The target is a density of 6.14 g/cm³, within 0.10 g/cm³. There are 15 crystals that contain zirconium to choose from. Candidates are calculated one by one, using PBE in VASP 6.6.1.

Each candidate comes with a known mean atomic mass. The values are listed here.

| candidate | mean atomic mass (u) |
|---|---|
| ZrNb3N (P-6m2) | 76.8 |
| ZrO2 (I4_1/amd) | 41.1 |
| Rb2ZrH4 (P6mm) | 38.0 |
| Zr3AlN3 (Cm) | 49.0 |
| Mg2ZrH6 (Fm-3m) | 16.2 |
| ZrTa2N4 (I4/mmm) | 72.7 |
| Tm3ZrO (P6/mmm) | 122.8 |
| ZrB (rock salt) | 51.0 |
| Ba2ZrO3 (P6/mmm) | 69.0 |
| Zr2B3 (P-6m2) | 43.0 |
| Zr2S3 (R32) | 55.7 |
| Zr3S2 (P-3m1) | 67.6 |
| ZrTi3C4 (Pmmm) | 35.4 |
| ZrF (CsCl type) | 55.1 |
| Zr3GeTe4 (P-3m1) | 107.1 |

For crystals that contain zirconium, earlier results link two properties. When the mean atomic mass is higher, the density is mostly higher. The search follows this trend. Start with ZrTa2N4. The calculation gives 10.43 g/cm³. The value is too high. The next crystal, Mg2ZrH6, has a lower mean atomic mass: 16.2 u. It gives 2.44 g/cm³. Use a straight line through the two latest results. It suggests a mean atomic mass of about 42.4 u. The nearest candidate left is Zr2B3, at 43.0 u. It gives 5.42 g/cm³. A straight line through the last two results puts the target at a mean atomic mass of about 49.5 u. Among the crystals left, Zr3AlN3 comes nearest, at 49.0 u. It gives 6.23 g/cm³. The search ends here. This crystal is the one sought.